The task is to find the biaxial strain in the (100) plane that brings the minimum direct gap of LaTaSiGeO8 (I-4m2) to 3.42 eV. A deviation of up to 0.02 eV is accepted. We use SCAN in VASP 6.6.1. The geometries come from an earlier relaxation with PBEsol. Only the settings -1.5, -0.75, 0, +0.75 and +1.5 % are available for runs.

The first run, at +0.75 %, gives 3.49 eV. This value is too high. With only one run, the direction is open. A second run at +1.5 % gives 3.38 eV. The search stops here with no match. The results for +0.75 % and +1.5 % enclose the target of 3.42 eV, but neither is close enough. Of the two, +1.5 % is closer, with 3.38 eV. A linear estimate puts the target at about +1.23 %.